# Finding the strain along a shortest lattice vector under uniaxial stress that gives Sb2S3 (single layer) a target band gap

Runs with r2SCAN in VASP are used to find the strain along a shortest lattice vector under uniaxial stress at which the band gap of Sb2S3 (single layer) equals 1.655 eV within 0.010 eV. Calculations are available only at the following settings: -1.6, -0.8, 0, +0.8 and +1.6 %.

The search begins at 0 %, with a result of 1.596 eV.

Since the result is too low and one run cannot tell the direction, a second run follows at -1.6 %. It gives 1.721 eV.

The linear estimate from the last two runs is about -0.76 %. We take -0.8 %, the nearest setting available, and obtain 1.658 eV.

Here the result meets the tolerance, and the search ends.

The table below lists every run described above, in the order in which it was made.

| strain (%) | band gap (eV) |
|---|---|
| 0 | 1.596 |
| -1.6 | 1.721 |
| -0.8 | 1.658 |